# Locating a required effective electron mass among crystals of space group P3m1 that contain oxygen

Task: search 10 crystals of space group P3m1 that contain oxygen for an effective electron mass of 0.68 mₑ within 0.03 mₑ, running PBE in Quantum ESPRESSO 7.5 for one candidate at a time. From earlier calculations, the candidates have the following values of band gap.

\begin{tabular}{lr}
\hline
candidate & band gap (eV) \\
\hline
ZrHfSnO6 & 2.4 \\
Ba2SrZr2SnO9 & 3.9 \\
LaScO3 & 3.5 \\
LaLuSO2 & 2.7 \\
BaSr2Ti2SnO9 & 2.5 \\
CuBiO2 & 0.9 \\
CsLiSO & 0.9 \\
LaY2ScO6 & 3.5 \\
RbLiSO & 0.9 \\
MgZn4CdO6 & 0.4 \\
\hline
\end{tabular}

Use the trend found earlier for crystals of space group P3m1 that contain oxygen: a larger band gap mostly means a larger effective electron mass.

First, Ba2SrZr2SnO9. Its effective electron mass comes out as 0.83 mₑ. Too high, so the next pick has a smaller band gap: LaScO3, 3.5 eV, giving 1.04 mₑ. With LaScO3, the result departs from the target despite the rule of thumb. Band gap is therefore not everything, and we proceed. To bring the value down, we choose a smaller band gap. ZrHfSnO6 has 2.4 eV and gives 0.68 mₑ. This is the one looked for. It agrees with 0.68 mₑ within the tolerance.